The task is to find the strain along [001] under uniaxial stress that gives Al2Ga2AsP3 (Cm) a volume per atom of 21.58 Å³, to within 0.01 Å³. The runs use PBE in VASP. Calculations are available only at the following settings: 0, +0.5, +1 and +1.5 %.

A first calculation at 0 % yields 21.52 Å³.

The value so far is too low. Since stretching a crystal usually gives it more volume, the next run moves to +0.5 %, which gives 21.58 Å³. The result is close enough to the target of 21.58 Å³, and the search stops here.